Among 14 crystals of space group R3m, we look for one that reaches a maximum zone-centre phonon frequency without LO shift of 590 cm⁻¹, within 20 cm⁻¹, calculating each candidate with PET-OMat-S in UPET.

We know the mean nearest-neighbour distance of each candidate from earlier calculations, and the table shows these values.

```json
[
  {"candidate": "CoCuPt2", "mean nearest-neighbour distance (Å)": 2.5823},
  {"candidate": "Al3Ga2AsP4", "mean nearest-neighbour distance (Å)": 2.3911},
  {"candidate": "Al5Sb2As2P", "mean nearest-neighbour distance (Å)": 2.5081},
  {"candidate": "Y3AlInN5", "mean nearest-neighbour distance (Å)": 2.3393},
  {"candidate": "Al4InSb4N", "mean nearest-neighbour distance (Å)": 2.4887},
  {"candidate": "CdCuS2", "mean nearest-neighbour distance (Å)": 2.3572},
  {"candidate": "PtGeTeS", "mean nearest-neighbour distance (Å)": 2.6596},
  {"candidate": "Y2Sc4GaN7", "mean nearest-neighbour distance (Å)": 2.2870},
  {"candidate": "ZrSiGe2", "mean nearest-neighbour distance (Å)": 2.4825},
  {"candidate": "Al2SbP", "mean nearest-neighbour distance (Å)": 2.4670},
  {"candidate": "Ni4CuAgSn2", "mean nearest-neighbour distance (Å)": 2.5741},
  {"candidate": "AlCoNi2", "mean nearest-neighbour distance (Å)": 2.4581},
  {"candidate": "Be3Hg2Se3S2", "mean nearest-neighbour distance (Å)": 2.2836},
  {"candidate": "CuSnTeSe", "mean nearest-neighbour distance (Å)": 2.7767}
]
```

Earlier results for crystals of space group R3m guide the search. In these crystals, the maximum zone-centre phonon frequency without LO shift is mostly lower when the mean nearest-neighbour distance is larger.

1. For ZrSiGe2, the first candidate, the calculated maximum zone-centre phonon frequency without LO shift is 323 cm⁻¹.
2. Since the value is too low, we choose Be3Hg2Se3S2, with a smaller mean nearest-neighbour distance of 2.2836 Å. The calculation gives 584 cm⁻¹.

With this result, the search has found the crystal it needs.